# On the strain along [100] under uniaxial stress needed for a given volume per atom in TaW (Cmmm)

The question here is the strain along [100] under uniaxial stress at which TaW (Cmmm) attains a volume per atom of 16.84 Å³, within 0.02 Å³, and it is answered by calculations with EAM in LAMMPS 22 Jul 2025. Runs could be performed at -3, -1.5, 0, +1.5 and +3 % and at no other settings.

To begin with, a run at 0 % gives 16.77 Å³.

The value so far was too low. Since stretching a crystal usually gives it more volume, the next run moved to +3 %, which gave 16.92 Å³.

The last two runs, joined by a straight line, point to about +1.4 %. The closest available setting, +1.5 %, gives 16.85 Å³.

The result falls within the tolerance, which concluded the search.